Shear strain ε_xy and the minimum direct gap of BP (zinc blende)

We search for the shear strain ε_xy that brings the minimum direct gap of BP (zinc blende) to 3.10 eV within 0.03 eV, using PBEsol in the unnamed plane-wave code. The available runs cover 0, +0.29, +0.57, +0.86, +1.14, +1.43, +1.71 and +2 % and no settings in between.

The first run, at +0.29 %, gives 3.31 eV. That lies above the target. One run cannot show which way to move, so the next run goes to +1.43 % and gives 3.01 eV. From the last two runs, a linear estimate gives about +1.09 %. The closest setting is +1.14 %, and it gives 3.09 eV. This lies within the tolerance around the target of 3.10 eV, so the search stops after three runs.